Question: at which biaxial strain in the (001) plane does the volume per atom of Sb3S3O2 (I4/mmm) reach 18.803 Å³, within 0.040 Å³? Calculations with rev-vdW-DF2 in VASP 6.6.1 answer it. Runs are possible only at -4.5, -3, -1.5 and 0 %.

The first try uses 0 % and yields 19.118 Å³. Because stretching a crystal usually gives it more volume, a value that is too high calls for a step toward -3 %. That run yields 18.474 Å³. The linear estimate from the last two runs is about -1.5 %. We run at -1.5 %, the closest available setting, and get 18.776 Å³. This meets the target of 18.803 Å³ within the tolerance, and the search stops.

The following table gives every run, in the order it was made.

| strain (%) | volume per atom (Å³) |
|---|---|
| 0 | 19.118 |
| -3 | 18.474 |
| -1.5 | 18.776 |